The question now is at which pressure the density of CrMoB8 (C2/m) reaches 5.022 g/cm³, to within 0.008 g/cm³. I answer it with PET-OMat-S calculations in UPET. Keep in mind that the only settings I am able to compute are 0, 3, 6 and 9 GPa.

Starting at 0 GPa, I find 4.854 g/cm³. I have a value that is too low. Because pressure raises the density, the next setting to try is 6 GPa, and it yields 4.967 g/cm³. A straight line through the last two runs reaches the target at about 8.9 GPa. The nearest setting available is 9 GPa, which gives 5.019 g/cm³. This is close enough to the target of 5.022 g/cm³, and the search ends after three runs.